The aim is to find which of 9 crystals of space group Imm2 has a formation energy of -1.94 eV/atom, within 0.07 eV/atom, calculating one candidate at a time with PBEsol in VASP.

Earlier calculations already provide mean nearest-neighbour distance for all candidates, summarised in this table.

\begin{tabular}{lr}
\hline
candidate & mean nearest-neighbour distance (Å) \\
\hline
HfTiTaO6 & 2.11 \\
GaIn4Sb3As2 & 2.63 \\
Hf2Nb3SiCN3 & 2.23 \\
In3Sb2As & 2.70 \\
Al2Ga3Sb3N2 & 2.16 \\
Al5SbAs2P2 & 2.45 \\
Zn2CoO3 & 1.95 \\
Zn3Be2O5 & 1.76 \\
TiRuMo2C2 & 2.03 \\
\hline
\end{tabular}

Guiding the choice is a rule from earlier results for crystals of space group Imm2: a larger mean nearest-neighbour distance mostly comes with a higher formation energy.

A first calculation on Al5SbAs2P2 yields -0.39 eV/atom. Since the result is above the target, Zn2CoO3 is chosen next for its smaller mean nearest-neighbour distance of 1.95 Å. Its result is -1.17 eV/atom. Since the result is too high, Zn3Be2O5 is chosen next for its smaller mean nearest-neighbour distance of 1.76 Å, and it gives -1.95 eV/atom. Being within the tolerance, this crystal concludes the search.